For ScPO4 (I-4), I determine with PBEsol calculations in GPAW the biaxial strain in the (001) plane at which the band gap comes to 5.09 eV within 0.01 eV. All structures were relaxed with PBE prior to the calculations reported here. I could only run calculations at 0, +0.8, +1.6 and +2.4 %, so the answer is restricted to these settings.

I begin at +1.6 %, where I find 4.99 eV.
Since the result is too low and one run does not indicate the direction, I add a run at +2.4 %, which gives 4.94 eV.
A straight line through the last two runs reaches the target at about 0.00 %. The nearest available setting is 0 %, which gives 5.09 eV.
The result agrees with 5.09 eV within the tolerance, which concluded the search. In total I made three runs.